# A target band gap among crystals that contain lead

Using r2SCAN in VASP, we work through 10 crystals that contain lead, one at a time, in search of a band gap of 0.523 eV within 0.100 eV. Before these calculations, the crystal structures are relaxed with rVV10. For all candidates, the mean atomic mass is known in advance, as the following table shows.

```
candidate          mean atomic mass (u)
Ge2SnPbSe4 (Pm)                   98.38
PbO (P4/nmm)                     111.60
SnPbTeSe (R3m)                   133.12
Pb4TeSeS2 (Pm)                   137.44
GePbSe2 (Pmc2_1)                 109.44
GeSnPb3C3 (P3m1)                 106.12
PbBr2 (P6_3mc)                   122.34
PbI2 (P6_3mc)                    153.67
Si4Ge2PbC3 (P3m1)                 50.08
SiPbP2 (R3m)                      74.31
```

Among crystals that contain lead, a higher mean atomic mass mostly goes with a larger band gap, according to earlier results. The search uses this to pick the next candidate.

We begin with Si4Ge2PbC3, which gives 0.000 eV. To bring the result up, we take a crystal with a higher mean atomic mass, namely SiPbP2 at 74.31 u. Its result is 0.470 eV. The value lies within the tolerance, so this is the crystal in question and no further candidates need checking.